## Which of the crystals of two elements has the wanted maximum zone-centre phonon frequency without LO shift?

Using MACE with MACE-MPA-0, we calculate the maximum zone-centre phonon frequency without LO shift of 12 crystals of two elements one at a time until one comes within 10.00 cm⁻¹ of 410.93 cm⁻¹.

From earlier calculations, we have the following values of mean nearest-neighbour distance for the candidates.

```
candidate   structure  mean nearest-neighbour distance (Å)
GaIr3      Cu3Au type                               2.7448
Li3Bi        P6_3/mmc                               2.7569
GaN         rock salt                               2.1322
ThS         rock salt                               2.8619
In3Au            Immm                               2.9741
WSi2             Fddd                               2.5483
CeO2         fluorite                               2.3649
W6C5             C2/m                               2.0720
Co3Cu            Pmmm                               2.4716
CuPd2          I4/mmm                               2.6446
CaEu          WC type                               3.9104
AuPt             R-3m                               2.8329
```

For crystals of two elements, a larger mean nearest-neighbour distance has mostly gone along with a lower maximum zone-centre phonon frequency without LO shift in earlier results. That trend guides which candidate to try.

Starting with Co3Cu, the calculation gives 242.33 cm⁻¹. Too low, so a smaller mean nearest-neighbour distance is called for. The next choice is W6C5, at 2.0720 Å, and it yields 640.85 cm⁻¹. The last two results, joined by a straight line, suggest a mean nearest-neighbour distance of about 2.3025 Å. The closest remaining match is CeO2, with 2.3649 Å, giving 409.83 cm⁻¹. So this crystal is the one sought, found in three runs.